**Search among crystals that contain manganese for a given maximum atomic spin moment**

Among 15 crystals that contain manganese, the search is for one with a maximum atomic spin moment of 2.13 μB within 0.10 μB, using PBEsol calculations in Quantum ESPRESSO, one candidate at a time. Each candidate's volume per atom, known from earlier calculations, appears in the following table.

```
candidate              volume per atom (Å³)
MnCoAg2O4 (P-3m1)                      10.9
MnNiRhPb (F-43m)                       14.9
MnAl5Co2NiPt (Pm)                      12.1
MgMnO3 (I4/mcm)                         9.4
Mn4FeNiB4 (C2/m)                        8.5
Mn2CoNiP2 (Pmn2_1)                     10.9
Mn3Fe3Ge2 (P-6m2)                      11.4
Mn2AlB2 (Cmmm)                          8.8
MnAu (CsCl type)                       15.7
MnPtAs (half-Heusler)                  17.3
Mn2AsP (Pmn2_1)                        12.6
Li2MnF6 (P-31c)                        10.4
Mn5CdTe (P4/mmm)                       15.7
MnFeNiO4 (Imma)                         9.9
Mn2Ni4AuSi (R-3m)                      11.9
```

Earlier results for crystals that contain manganese show that those with a larger volume per atom mostly have a larger maximum atomic spin moment, and this guides the choice.

For Mn4FeNiB4, the first candidate, the maximum atomic spin moment comes out as 1.65 μB. Too low. Next comes MnFeNiO4, whose volume per atom is larger, at 9.9 Å³, and its result is 3.13 μB. Drawing a straight line through the two latest results gives a volume per atom of about 9.0 Å³. Among the remaining crystals, Mn2AlB2 (8.8 Å³) is nearest, with a result of 0.35 μB. According to a straight line through the last two points, a volume per atom of about 9.5 Å³ should meet the target. The closest remaining choice, MgMnO3 at 9.4 Å³, gives 2.17 μB. Here the search stops, since this crystal meets the target within the tolerance.